In this example we search for a value of the biaxial strain in the (0001) plane. At that value, the band gap of Mg2SiGeO6 (R3) should be 5.72 eV, give or take 0.03 eV. We use r2SCAN+D3(BJ) in VASP 6.6.1 for every run. All structures had been relaxed in advance. That relaxation used PBEsol, a different method. Only the following settings can be chosen for a run: -3.6, -2.4, -1.2 and 0 %.

Let us start with 0 %. The result is 5.47 eV. A result that is too low at the outermost setting leaves only one direction open. The subsequent run therefore used −2.4 %, for which the value was 5.94 eV. A linear estimate from the last two runs points to about −1.3 %. We cannot use that exact value. The closest setting is −1.2 %, and it gives 5.73 eV. This is within the tolerance. So the search stops here.